# Screening of crystals of space group P3m1 for a chosen band gap

Among 9 crystals of space group P3m1, one with a band gap of 2.927 eV, within 0.050 eV, was sought by calculating candidates in sequence with GPAW and MS2. The crystal structures were relaxed beforehand with a different method, r2SCAN. The following table gives the known mean atomic mass for every candidate.

| candidate | mean atomic mass (u) |
|---|---|
| AlInBN3 | 32.44 |
| GaB2SbP2 | 45.84 |
| Al2In2AsN3 | 50.07 |
| ScAlBN3 | 20.79 |
| ZrSi5Ge6 | 55.62 |
| AlGaInAs3 | 72.72 |
| SiGeSn | 73.14 |
| Ga4SbAs3 | 78.18 |
| MgHgSe2 | 95.71 |

Among crystals of space group P3m1, a higher mean atomic mass has mostly gone with a smaller band gap in earlier results. This guided the choice of candidates.

A first calculation for GaB2SbP2 gave 0.622 eV. As the result was below the target, the next candidate needed a lower mean atomic mass. ScAlBN3, with 20.79 u, gave 2.895 eV. Its value matches the target of 2.927 eV within the tolerance, so this is the crystal I was looking for.